### Searching films with (110) faces for a wanted electron affinity

I looked for an electron affinity of 2.096 eV, within 0.100 eV, among 14 films with (110) faces. Each candidate was calculated in turn, using PBE in GPAW.

Here is the band gap of each candidate from earlier calculations.

| candidate | crystal structure | film | band gap (eV) |
|---|---|---|---|
| SnS(110) | Pnma | 9.5 Å | 0.9 |
| SiS2(110) | I-42d | 7.6 Å | 2.3 |
| SiGe2Sn(110) | I-42d | 4.2 Å, H-capped | 1.8 |
| SrS(110) | rock salt | 12.8 Å | 2.2 |
| Na2S(110) | antifluorite | 9.3 Å | 2.3 |
| SrCO3(110) | Pnma | 11.2 Å | 3.5 |
| SiSn(110) | zinc blende | 8.6 Å, H-capped | 1.2 |
| Al3PN2(110) | Cmc2_1 | 10.1 Å | 2.2 |
| Cs2SnI4Br2(110) | Imm2 | 13.7 Å | 0.7 |
| Na2HgO2(110) | I4/mmm | 7.4 Å | 1.9 |
| CsRbSnBr6(110) | F-43m | 15.7 Å | 1.5 |
| SiC(110) | zinc blende | 4.7 Å, H-capped | 2.7 |
| ZnTe(110) | zinc blende | 15.3 Å | 1.5 |
| Al3SbAs2(110) | – | 12 Å, Sb at the surface | 0.4 |

I chose by band gap. In earlier results for films with (110) faces, crystals with a larger band gap mostly have a smaller electron affinity.

1. The first candidate was SiS2(110). Its electron affinity came out at 4.414 eV.
2. The value was too high, so the next candidate needed a larger band gap. SrCO3(110) has 3.5 eV. Its result was 2.114 eV.

That matches 2.096 eV within the tolerance. This is the one. It took two runs.